For Si9GeC2 (Cm), which biaxial strain in the (010) plane gives a strain normal to the plane of −1.477 %, to within 0.200 %? Calculations with PET-OMAD-S, run in UPET, will tell us. The set of available settings is limited to -3, -1.5, +1.5 and +3 %.

Starting at +3 %, we obtain −1.764 %. Our value is too low. It is known that a crystal that is stretched in a plane usually gets thinner across it, so the search continues with −1.5 %. This gives 1.020 %. Between −1.5 % and +3 % lies the target, so we run at +1.5 % and get −0.947 %. Neither +1.5 % nor +3 % gives a result within the tolerance, even though the target of −1.477 % lies between them and they are adjacent settings. The closest result is that of +3 %, namely −1.764 %, and a linear estimate places the target at about +2.5 %.

Below is a summary of all the runs, kept in the order in which they were made.

| strain (%) | normal strain (%) |
|---|---|
| 3 | −1.764 |
| −1.5 | 1.020 |
| 1.5 | −0.947 |